## Which of the crystals of space group P4/mmm has the wanted Young's modulus

The task is to find a crystal with a Young's modulus of 61.7 GPa, within 10.0 GPa, among 12 crystals of space group P4/mmm. Each candidate is calculated separately with PET-OMAD-S in UPET 0.3.1.

The table below lists the volume per atom of each candidate, as known from earlier calculations.

| candidate | volume per atom (Å³) |
|---|---|
| Ti4CN3 | 9.42 |
| HfGeN2 | 11.46 |
| ZrNbC2 | 11.79 |
| TiTa4Ru5 | 15.19 |
| IrRu | 13.69 |
| TaNbW2 | 16.53 |
| AlCuIr2 | 12.97 |
| NiIrSi4 | 14.09 |
| Ba2SeS | 33.64 |
| Li2PbAsN | 15.99 |
| Ti2BeRu | 13.51 |
| LuTiH4 | 8.40 |

Among crystals of space group P4/mmm, a larger volume per atom has in earlier results mostly gone together with a lower Young's modulus. The search draws on this tendency. For TaNbW2, the first candidate, the calculation yields 165.8 GPa. Too high a result points to a crystal with a larger volume per atom. The choice is Ba2SeS, with 33.64 Å³. It yields 56.0 GPa. This meets the target of 61.7 GPa within the tolerance. The crystal sought has been found after two runs.